**Finding the biaxial strain in the (010) plane that gives Ni3Mo (Pmmn) a chosen strain normal to the plane**

What biaxial strain in the (010) plane gives Ni3Mo (Pmmn) a strain normal to the plane of 1.16 %, within 0.20 %? PET-OMat-S calculations in UPET 0.3.1 provide the answer. The choice is limited to -2.4, -1.2, +1.2 and +2.4 %, since runs are possible only there.

A first run at +2.4 % yields -1.64 %.

The value so far is too low. Since a crystal that is stretched in a plane usually gets thinner across it, the next setting is -1.2 %, which gives 1.05 %.

This meets the target of 1.16 % within the tolerance after two runs.